# Crystals of space group P-43m screened for a given Debye temperature

This search looked among 9 crystals of space group P-43m for one with a Debye temperature of 106.8 K, within 20.0 K, calculating one candidate after another with MACE-MPA-0 in MACE 0.3.16.

The candidates, with their mean atomic mass as already known:

```
candidate   mean atomic mass (u)
Y2Mg3P4                       42
TaNbTl6Se8                   133
NbAg3S4                       68
Na3TaS4                       47
SiSn3C4                       54
Ga4AsP3                       56
GaB3P4                        28
AlB3P4                        23
InB3P4                        34
```

Earlier results for crystals of space group P-43m showed that those with a higher mean atomic mass mostly had a lower Debye temperature. This guided the choice of candidates. The first candidate was SiSn3C4, with a Debye temperature of 445.3 K. Since the value exceeded the target, TaNbTl6Se8, with its higher mean atomic mass of 133 u, was taken next, giving 107.1 K. The crystal sought had been found, after two runs.